# Identifying a crystal of suitable band gap among crystals of space group Cm

Which of 10 crystals of space group Cm has a band gap of 1.596 eV, within 0.070 eV? The band gap is calculated with SCAN in VASP for one candidate at a time. The structures were taken from an earlier relaxation with PBE.

For all candidates, the mean atomic mass is already available, as listed below.

| candidate | mean atomic mass (u) |
|---|---|
| Al4AsP3 | 34.47 |
| Ga4Sb2AsP | 78.54 |
| Si7GeSn3C3 | 47.24 |
| Sn5SbAs6 | 97.07 |
| In4AsP3 | 78.39 |
| Al3In3AsP5 | 54.60 |
| Ga4AsP3 | 55.84 |
| Ca2Mg4Bi3As | 87.92 |
| YAl3PN3 | 30.36 |
| Cd4B3SbO10 | 42.43 |

Among crystals of space group Cm, a higher mean atomic mass mostly goes with a smaller value of band gap, according to earlier results. The search makes use of this.

For Si7GeSn3C3, the first candidate, the calculation gives 0.000 eV. Because the result is too low, YAl3PN3 is calculated next. Its mean atomic mass of 30.36 u is lower, and it yields 1.631 eV. This is the crystal that was looked for, and the search ends.